The aim is to find, among 15 crystals that contain aluminium, one with a minimum direct gap of 0.850 eV, within 0.100 eV. Candidates are calculated one after another with LDA in GPAW. Relaxation of the structures was done earlier, using r2SCAN.

For each candidate, the mean atomic mass is already available:

| candidate | mean atomic mass (u) |
|---|---|
| AlCuSe2 (I-42d) | 62 |
| La2LuAlO6 (P-6m2) | 58 |
| AlGaInP3 (P3m1) | 51 |
| LuAl3O6 (R3) | 35 |
| Al4SbAs3 (Amm2) | 57 |
| LaScAl2O6 (P-3m1) | 33 |
| Sc3Al2InN6 (C2) | 32 |
| ZnAlInTe2S2 (C2) | 75 |
| ScAl3N4 (Cm) | 23 |
| Sc3Al3Ga2P8 (Cmm2) | 38 |
| LaYAl2O6 (Imm2) | 38 |
| Al2InBiP2 (Cm) | 73 |
| AlInO3 (R-3) | 38 |
| Al2GaN3 (P-3m1) | 28 |
| LuAlGa2S6 (R3) | 53 |

Earlier results for crystals that contain aluminium show that those with a higher mean atomic mass mostly have a smaller minimum direct gap. This guides the choice of the next candidate.

The first calculation, for LaYAl2O6, gives 4.011 eV. Too high. The search moves to a higher mean atomic mass and takes Al2InBiP2 (73 u). Its result is 0.364 eV. A linear estimate through the last two points gives a mean atomic mass of about 68 u. The nearest candidate still untried is AlCuSe2, at 62 u, and it gives 0.808 eV. This crystal is the one that was looked for, and the search ends after three runs.